Target: a volume per atom of 34.29 Å³ for Cs2AgBiBr6 (Fm-3m), within 0.20 Å³. The setting to vary is the pressure. All runs use r2SCAN in GPAW. Only 0, 1, 2 and 4 GPa can be used. Other settings are not available for runs.

The first run is at 1 GPa. It gives 35.27 Å³. So far the result is too high. Since pressure lowers the volume per atom, the search moves to 4 GPa. That run gives 32.55 Å³. The last two runs suggest, on a straight line, a setting of about 2.1 GPa. The nearest available one is 2 GPa. At 2 GPa, the value is 34.21 Å³. This lies within the tolerance. The search took three runs.

All runs are collected below. The order is the order of calculation.

```
pressure (GPa)  volume per atom (Å³)
1                              35.27
4                              32.55
2                              34.21
```